We want to find the strain along [001] under uniaxial stress at which KZnF3 (cubic perovskite) has a volume per atom of 13.210 Å³, allowing 0.008 Å³ either way. Each run is a calculation with PBEsol in Quantum ESPRESSO 7.5. Runs are available at -2.25, -1.5, -0.75 and 0 % and at no other settings.

A first calculation at 0 % yields 13.261 Å³. It helps to recall that stretching a crystal usually gives it more volume. With the value too high, this points us toward −1.5 %, which gives 13.184 Å³. A linear estimate from the last two runs points to about −0.99 %. The nearest setting available is −0.75 %, and there the result is 13.226 Å³. No setting reaches the target within the tolerance. The target of 13.210 Å³ lies between the results for the neighbouring settings −1.5 % and −0.75 %, but neither result is close enough. The closest is −0.75 %, with 13.226 Å³. A straight line between the two results reaches the target at about −1.04 %.